Al3InC3 (P-6m2): setting the uniaxial stress through the choice of strain along [0001] under uniaxial stress

To find the strain along [0001] under uniaxial stress at which Al3InC3 (P-6m2) has a uniaxial stress of −2.624 GPa (within 0.300 GPa), I ran a series of LDA calculations in VASP. It should be said that the calculations are restricted to -1, -0.5, +0.5 and +1 %.

At −0.5 %, the calculation gives −1.308 GPa. At this point the result is too high. It is known that more stretching needs more tensile stress, so the search moves to −1 %. This gives −2.717 GPa. This agrees with −2.624 GPa within the tolerance, so no further runs are needed. For reference, interpolation between the calculated points puts the exact value of −2.624 GPa at roughly −0.967 %.